**Identifying a crystal with a specified effective electron mass among crystals of space group P4/m**

Among 14 crystals of space group P4/m, we searched for one with an effective electron mass of 0.142 mₑ to within 0.020 mₑ. Each candidate was calculated in turn with PBEsol as implemented in VASP 6.6.1.

The following table reports, for each candidate, the band gap obtained in earlier calculations.

| candidate | band gap (eV) |
|---|---|
| Sr4Ta2AlGaO12 | 2.976 |
| Li2NbSbO6 | 1.534 |
| Li2WSnO6 | 2.233 |
| Na2TaNbO6 | 1.920 |
| Sr2HfTiO6 | 2.382 |
| Cs2GeSnCl6 | 0.497 |
| Sr2ZrSnO6 | 3.301 |
| HfSnPb2O6 | 2.296 |
| Rb2SnPbCl6 | 1.465 |
| Li2TaNbO6 | 2.011 |
| Cs2SnPbBr6 | 0.961 |
| MoTe3O12 | 0.839 |
| Li2TiWO6 | 1.541 |
| TaNbAg2O6 | 1.079 |

In earlier results for crystals of space group P4/m, crystals whose band gap is larger mostly have a larger effective electron mass. We rely on this trend when selecting candidates. The first candidate was HfSnPb2O6, with an effective electron mass of 0.283 mₑ. To lower the result, the next candidate needed a smaller band gap. Na2TaNbO6, with 1.920 eV, gave 0.412 mₑ. Na2TaNbO6 did not follow the rule of thumb, since its result lay further from the target. The band gap is thus only a partial guide. With the result above the target, we turned to Cs2SnPbBr6, whose band gap of 0.961 eV is smaller. It yielded 0.172 mₑ. A linear estimate from the last two results places the target near a band gap of 0.841 eV. The closest remaining candidate is MoTe3O12 (0.839 eV), which gave 0.693 mₑ. With MoTe3O12, the result moved away from the target. This shows that the band gap is not the whole story. With the result above the target, we turned to Cs2GeSnCl6, whose band gap of 0.497 eV is smaller. It yielded 0.140 mₑ. It is therefore the crystal that was looked for. The search required five runs.